### Search for a given volume per atom among crystals of space group P6/mmm that contain boron

The question was which of 10 crystals of space group P6/mmm that contain boron had a volume per atom of 13.140 Å³, within 0.200 Å³. The volume per atom was calculated for one candidate at a time with PBE in the unnamed code.

The following table gives the known mean atomic mass of each candidate.

| candidate | mean atomic mass (u) |
|---|---|
| TaB2 | 68 |
| VB2 | 24 |
| LaLuRh6B4 | 81 |
| NbB2 | 38 |
| MnB2 | 26 |
| LaRh3B2 | 78 |
| HfB2 | 67 |
| LuRh3B2 | 84 |
| HoB2 | 62 |
| ZrNb3B8 | 38 |

For crystals of space group P6/mmm that contain boron, earlier results indicated that the volume per atom was mostly larger where the mean atomic mass was higher. This rule guided the search. For the first candidate, HfB2, the result was 9.958 Å³. The value lay below the target, so LuRh3B2, with a higher mean atomic mass (84 u), followed. It gave 13.081 Å³. This crystal matched the target of 13.140 Å³, and the search was ended after two runs.